Using PET-OMat-S in UPET, we search for the strain along [100] under uniaxial stress at which the mean nearest-neighbour distance of AlGa3In2As6 (Cm) equals 2.5248 Å, give or take 0.0010 Å. Since calculations could be done at -2, -1, 0, +1 and +2 % only, the question must be answered among these values.

The first run, at 0 %, gives 2.5145 Å. With the value too low, the relevant fact is that stretching a crystal usually moves its atoms apart. Accordingly the next run uses +1 %, giving 2.5211 Å. From a straight line through the two latest points, the target should lie at roughly +1.6 %. A run at +2 %, the nearest setting to this, yields 2.5275 Å. Neither +1 % nor +2 % gives a result within the tolerance, although 2.5248 Å lies between their results and the two are adjacent settings. The best we can report is +2 %, with 2.5275 Å. A linear estimate places the target near +1.6 %.